The aim is to locate the biaxial strain in the (0001) plane for which WMoSiC (P3m1) has an in-plane stress of -7.793 GPa, accurate to 0.700 GPa, and UPET 0.3.1 calculations at the PET-MAD-S 1.6 level serve this purpose. In practice this question can only be addressed at -2, -1, +1 and +2 %, since these are the only settings at which runs are possible.

The first run, at +1 %, gives 3.042 GPa. The result so far was too high, and since more stretching needs more tensile stress, the next run used -1 %, which gave -3.249 GPa. On a linear estimate the target lies at about -2.4 %, and at -2 %, the nearest setting available, one obtains -7.878 GPa. As this result falls within the tolerance around the target of -7.793 GPa, the search stopped at this point.

All of the runs mentioned in this section appear in the table below, listed in the order they were performed.

```
strain (%)  in-plane stress (GPa)
1                           3.042
-1                         -3.249
-2                         -7.878
```